Among 10 crystals that contain indium, one with a band gap of 0.6 eV, within 0.1 eV, is sought. Calculations use PBE in Quantum ESPRESSO, for one candidate at a time. All structures were first relaxed with PBEsol. The calculations here used those structures.

The table below gives the known mean atomic mass of each candidate.

| candidate | mean atomic mass (u) |
|---|---|
| InCu2Au2 (P3m1) | 127 |
| AlIn4BN6 (P3m1) | 48 |
| Al2In3Sb5 (I-4m2) | 101 |
| In6Au2Bi (P-3m1) | 144 |
| NbInC2 (P6_3mc) | 58 |
| Sc2InN3 (Immm) | 41 |
| In2Cu (C2/m) | 98 |
| AlGaIn2Te6 (P1) | 109 |
| InNiSb2 (P-4m2) | 104 |
| ScGa2InSe6 (R3) | 77 |

Among crystals that contain indium, earlier results link a higher mean atomic mass to a smaller band gap in most cases. This guides the search. InCu2Au2 is calculated first. It gives 0.0 eV. Since the result is too low, ScGa2InSe6 comes next. Its mean atomic mass of 77 u is lower. The calculation gives 0.6 eV. The crystal matches the target within the tolerance. The search ends.